The ionisation energy of 15 films that contain lanthanum is calculated one candidate at a time, with PBEsol in VASP 6.6.1, until one comes within 0.100 eV of 6.262 eV. The candidates and their band gaps, taken from earlier calculations, are as follows.

```
candidate,crystal structure,film,band gap (eV)
LaZnAgAs2(11-20),P3m1,6.4 Å,0.44
LaClO(100),P4/nmm,4.1 Å,4.69
LaY3O6(010),Cm,3.7 Å,2.83
LaAsTe(010),Pnma,8.3 Å,0.47
LaAlH6(11-20),R-3m,16.1 Å,2.06
LaAlO3(11-20),R-3c,8.0 Å,3.78
LaVO4(110),I4_1/amd,10.5 Å,2.90
LaTaO4(001),C2/m,14.2 Å,3.47
La2YCu3O6(110),C2/m,7.2 Å,2.31
La2S2O(010),Pnma,6.1 Å,2.01
LaSO(110),Cmce,10.7 Å,1.76
LaAgO2(11-20),R-3m,3.8 Å,2.82
LaSeF(11-20),P6_3/mmc,4.2 Å,1.85
LaLuO3(11-20),P3m1,7.5 Å,2.83
La2FeS2O2(010),C2/m,3.9 Å,0.26
```

Among films that contain lanthanum, earlier calculations indicate that those with a larger band gap generally also have a higher ionisation energy, and the selection was made on this basis.

The search begins with LaZnAgAs2(11-20), which gives 3.987 eV. To raise the result, a candidate with a larger band gap is selected: LaAgO2(11-20) (2.82 eV), giving 4.695 eV. The value falls short of the target. The next candidate therefore has a larger band gap: LaClO(100), at 4.69 eV, which gives 6.969 eV. A linear estimate based on the two most recent results suggests a band gap near 4.11 eV. Calculated next is LaAlO3(11-20), the nearest remaining at 3.78 eV, giving 6.231 eV. Its value lies within the tolerance, and it is thus the crystal sought.